Which of 10 crystals of space group P3m1 has a Debye temperature of 214.0 K, within 10.0 K? We calculated the Debye temperature with MACE-MPA-0 in MACE, one candidate at a time. We list below the volume per atom of each candidate. The values come from earlier calculations.

| candidate | volume per atom (Å³) |
|---|---|
| Co2NiIr | 12.12 |
| NbCrN2 | 11.42 |
| InBPN | 14.21 |
| Zn3CuO4 | 12.27 |
| Mn3CdSe4 | 27.51 |
| Hf2Mo2CN3 | 11.34 |
| AlGaSbAs | 26.49 |
| Al3NiIrRu | 13.19 |
| TiMnBiAs | 20.08 |
| NbAlMo | 16.30 |

Among crystals of space group P3m1, a larger volume per atom mostly goes with a lower Debye temperature, according to earlier results. This trend guided the search.

We began with Zn3CuO4, which gives 347.4 K. To lower the result, we chose TiMnBiAs, whose volume per atom is larger (20.08 Å³). This gives 278.2 K. The linear estimate for the volume per atom is 27.33 Å³. Among those left, Mn3CdSe4 is closest, at 27.51 Å³. Its value is 192.0 K. A linear estimate places the target near a volume per atom of 25.61 Å³. The closest remaining candidate is AlGaSbAs, with 26.49 Å³, which gives 270.0 K. The search ends here with no result. The volume per atom sought lies between 26.49 Å³ and 27.51 Å³, as follows from the computed values and the search rule. None of the uncomputed candidates falls in this window. The closest result remains that of Mn3CdSe4, at 192.0 K, against a target of 214.0 K.